At what pressure does the lattice parameter a of SiSn2C (R3m) come to 3.59 Å, give or take 0.01 Å? This search answers the question with rev-vdW-DF2 calculations run in Quantum ESPRESSO 7.5. Runs are available at 0, 2, 4 and 6 GPa and at no other settings.

We begin at 0 GPa and obtain 3.62 Å.

The value obtained so far is too high. Since pressure usually shortens the lattice parameters, the next run uses 2 GPa, which gives 3.59 Å. This is within the tolerance, so the search is complete.